The task: find, among 9 crystals of two elements, a crystal whose density of states near the Fermi level is 0.41 states/eV per atom, within 0.01 states/eV per atom. Each candidate gets its own HSEsol+SOC calculation in the unnamed plane-wave code.

Previous calculations supply the mean nearest-neighbour distance for all candidates, which the table shows.

```
candidate          mean nearest-neighbour distance (Å)
W5Mo3 (P4/mmm)                                  2.7131
GaSb (rock salt)                                2.8414
NiTe2 (CdI2 type)                               2.5442
Ta5Mo3 (P4/mmm)                                 2.7361
V5Mo3 (P4/mmm)                                  2.5929
TiB (Cmcm)                                      2.0690
AsTe2 (CdI2 type)                               2.8882
NbB (Cmcm)                                      2.1312
GaP (rock salt)                                 2.5364
```

Earlier results for crystals of two elements show that those with a larger mean nearest-neighbour distance mostly have a higher density of states near the Fermi level. We use this to guide the choice.

Our first choice, W5Mo3, yields 0.35 states/eV per atom. The value is too low. Next comes GaSb, whose mean nearest-neighbour distance of 2.8414 Å is larger, and it gives 0.42 states/eV per atom. This is the crystal we are looking for, so the search stops here.